### How to screen crystals of space group P4mm that contain carbon for a target lattice parameter c

Here we look for a crystal with a lattice parameter c of 6.44 Å, within 0.09 Å, among 9 crystals of space group P4mm that contain carbon. One candidate at a time is calculated with LDA using CP2K.

To guide the choice, the table below gives the known mean atomic mass for every candidate.

```json
[
  {"candidate": "Mg2Co3Ni3C2", "mean atomic mass (u)": 43},
  {"candidate": "Na2Mn2CS", "mean atomic mass (u)": 33},
  {"candidate": "Na2Mg2CS", "mean atomic mass (u)": 23},
  {"candidate": "RbTi2PC", "mean atomic mass (u)": 45},
  {"candidate": "Zr3Ti3In2C2", "mean atomic mass (u)": 67},
  {"candidate": "KTi2PC", "mean atomic mass (u)": 36},
  {"candidate": "Y6GaPbBC", "mean atomic mass (u)": 83},
  {"candidate": "Al2TlPC", "mean atomic mass (u)": 60},
  {"candidate": "CsTi2PC", "mean atomic mass (u)": 54}
]
```

Since earlier results for crystals of space group P4mm that contain carbon show that a higher mean atomic mass mostly comes with a larger lattice parameter c, the mean atomic mass gives us a hint about where to look.

The first candidate is RbTi2PC, and its lattice parameter c comes out as 6.82 Å. Because the result is too high, we choose KTi2PC, whose mean atomic mass of 36 u is lower. Its result is 6.50 Å. That value is close enough to the target of 6.44 Å, and this crystal is the one the search was after. It took two runs.